We determine at what biaxial strain in the (0001) plane the volume per atom of B6PN5 (R3) comes to 6.66 Å³ within a tolerance of 0.02 Å³. The calculations are carried out with PBEsol in VASP. Within the present set of calculations, the setting can take only the values -3.6, -2.4, -1.2 and 0 %, and values in between are not accessible.

We begin at 0 %, where the calculation yields 6.80 Å³. As the current result is too high and stretching a crystal usually gives it more volume, the search continues on the side this indicates, with -1.2 %. That run gives 6.65 Å³. The result therefore agrees with the target of 6.66 Å³ within the tolerance, and no further runs are needed. An interpolation between the calculated points indicates that the value would equal 6.66 Å³ at roughly -1.12 %.